We search 11 crystals of space group C2 for one whose effective electron mass equals 0.487 mₑ within 0.040 mₑ. Each candidate requires a calculation with LDA, carried out in GPAW 26.7.0. The geometries entering these calculations come from an earlier relaxation with PBEsol.

For each candidate, the band gap has already been calculated. These values are collected in the following table.

```
candidate     band gap (eV)
GeC3O8                4.143
AlGa3InAs5            0.305
SiGeSn2Se4S4          1.464
ScInSi2O7             3.450
TiGeO4                3.969
GeSnO4                2.386
Li2Ga2TeSe3           1.864
Li4ZrTiO6             2.925
Si2CO6                6.171
Zn2BeHgTe4            0.872
Li2Ga2TeO3            1.781
```

Among crystals of space group C2, a larger band gap has mostly been found together with a larger effective electron mass in earlier results. The search makes use of this.

Starting with Zn2BeHgTe4, the effective electron mass is found to be 0.081 mₑ. This is too low, so a crystal with a larger band gap is chosen next: Li2Ga2TeO3, with a band gap of 1.781 eV. It gives 0.361 mₑ. The last two results indicate, by a linear estimate, a band gap of roughly 2.190 eV. Among those left, GeSnO4 with 2.386 eV is nearest, and its result is 0.483 mₑ. With this value the target of 0.487 mₑ is met within the tolerance, and this crystal is taken as the one sought.